Calculations with rev-vdW-DF2 in VASP 6.6.1 are used to find the biaxial strain in the (0001) plane at which the minimum direct gap of La2Te2S (R-3m) matches 0.74 eV, with a tolerance of 0.02 eV. Runs were possible at -3, -1.5, 0, +1.5 and +3 % only, and the discussion below is confined to these settings.

Beginning at 0 %, the first run returns 1.04 eV.

The value lies above the target. To establish the direction of the dependence, the calculation is repeated at −3 %, where the result is 0.73 eV. This is sufficiently close to the target value of 0.74 eV, and the search ends here.